# Finding a crystal with a given transverse speed of sound among crystals that contain silver

We have 12 crystals that contain silver and want the one with a transverse speed of sound of 2.631 km/s, allowing 0.060 km/s. The transverse speed of sound is calculated with PBEsol in the unnamed plane-wave code for one candidate at a time.

The table below lists the mean atomic mass of each candidate, which is already known.

\begin{tabular}{lr}
\hline
candidate & mean atomic mass (u) \\
\hline
Al2CoAg (Heusler) & 55.2 \\
AlAgHg2S4 (I-42m) & 83.0 \\
MgAg2SnSe4 (I-42m) & 84.3 \\
CuAg2Sn (I-4m2) & 99.5 \\
In2Ni3Ag (P-6m2) & 85.6 \\
ZrAg (P4/mmm) & 99.5 \\
TmInAg2 (Heusler) & 124.9 \\
Ni2AgGe (Heusler) & 74.5 \\
Al2CuAgS4 (I-4) & 44.2 \\
InCu4Ag (F-43m) & 79.5 \\
TaNbAg2O6 (R-3) & 58.6 \\
InAgAu2 (P3m1) & 154.2 \\
\hline
\end{tabular}

We pick candidates with one trend in mind. In earlier results for crystals that contain silver, a higher mean atomic mass mostly came with a lower transverse speed of sound.

Starting with ZrAg, we get a transverse speed of sound of 2.047 km/s. Since we are below the target, we move to a lower mean atomic mass and try Ni2AgGe, with a mean atomic mass of 74.5 u. This gives 0.974 km/s. The result for Ni2AgGe is further off, although the rule of thumb said otherwise. This shows that the mean atomic mass does not tell the whole story. We go on. We need a higher result, which points to a lower mean atomic mass. Al2CuAgS4, with 44.2 u, gives 2.715 km/s. A linear estimate gives a mean atomic mass of about 45.7 u for the target. The nearest remaining candidate is Al2CoAg (55.2 u), which gives 2.618 km/s. This is within the tolerance, so this crystal is the one we were looking for.